This search goes through 10 crystals that contain phosphorus, one at a time, until one shows a density of 3.767 g/cm³ within 0.100 g/cm³. Method: GFN1-xTB in tblite.

Known mean atomic mass of each candidate:

```
candidate   structure  mean atomic mass (u)
In2AsP             C2                  83.9
Ga4As3P          Amm2                  66.8
Ga4AsP3         P-4m2                  55.8
GaB3P4          P-43m                  28.3
In4SbAsP2          Cm                  89.7
Al2In2AsP3         Cm                  56.4
AlB5PN5          Amm2                  15.2
Ga2In2AsP3         Cm                  67.1
AlGa2AsP2      C222_1                  50.5
B4PN3            R-3m                  14.5
```

In crystals that contain phosphorus, mean atomic mass is a useful guide, since earlier results mostly pair a higher mean atomic mass with a higher density. Starting with In4SbAsP2: 5.208 g/cm³. Since the value is too high, Ga4AsP3 is tried next for its lower mean atomic mass of 55.8 u. It gives 4.055 g/cm³. A linear estimate from the last two results points to a mean atomic mass near 47.3 u. The closest remaining candidate is AlGa2AsP2, at 50.5 u, which gives 3.759 g/cm³. Close enough to 3.767 g/cm³, so this crystal is the one looked for.